Using Quantum ESPRESSO 7.5 with PBEsol, we search for the strain along [001] under uniaxial stress at which the band gap of BaSrZrTiO6 (F-43m) equals 2.23 eV to within 0.01 eV. Only the following settings can be computed: 0, +1.5, +3 and +4.5 %.

We begin at 0 %, which gives 2.40 eV. Too high at the first, end-of-range setting. That leaves settings on one side only. The next, +1.5 %, gives 2.34 eV.

If we draw a straight line through the last two results, it meets the target near +4.2 %. We therefore run at +4.5 %, the closest available setting, and obtain 2.23 eV. Since this falls within the tolerance, the search ends after three runs.